## A target mean nearest-neighbour distance among crystals that contain nickel

The task was to identify, among 13 crystals that contain nickel, a crystal with a mean nearest-neighbour distance of 2.5105 Å ± 0.0300 Å. I calculated candidates one by one using SevenNet-0 in SevenNet 0.13.0. Below, each candidate is shown with its mean atomic mass, known in advance.

| candidate | mean atomic mass (u) |
|---|---|
| Ni2AuSn (Heusler) | 108.3 |
| BaZrNi2Sb2 (R3m) | 98.2 |
| FeNiB (Ima2) | 41.8 |
| AlNiCu2 (F-43m) | 53.2 |
| AlNiCu (P3m1) | 49.7 |
| NiMoSi (half-Heusler) | 60.9 |
| CoNiF4 (Cmmm) | 32.3 |
| CoNi2 (fluorite) | 58.8 |
| Fe2Co3Ni3 (Pmmm) | 58.1 |
| Co3Ni4Sn4 (P3m1) | 80.6 |
| Sr2CoNiO5 (P4/mmm) | 41.4 |
| FeCoNi2B2 (Fmm2) | 42.3 |
| CdNiS2 (P3m1) | 58.8 |

I guide the choice by a trend seen in earlier results for crystals that contain nickel: those with a higher mean atomic mass mostly have a larger mean nearest-neighbour distance.

1. I began with Ni2AuSn, whose mean nearest-neighbour distance I calculated as 2.6874 Å.
2. Since the value exceeds the target, I took BaZrNi2Sb2, whose mean atomic mass is lower at 98.2 u. The result was 2.6896 Å.
3. The result for BaZrNi2Sb2 moved away from the target, against the rule of thumb, so mean atomic mass alone does not settle the matter. I continued the search. To bring the value down, I picked Co3Ni4Sn4, with a lower mean atomic mass (80.6 u), and got 2.5118 Å.

With this result inside the tolerance, I have found the crystal, after three runs.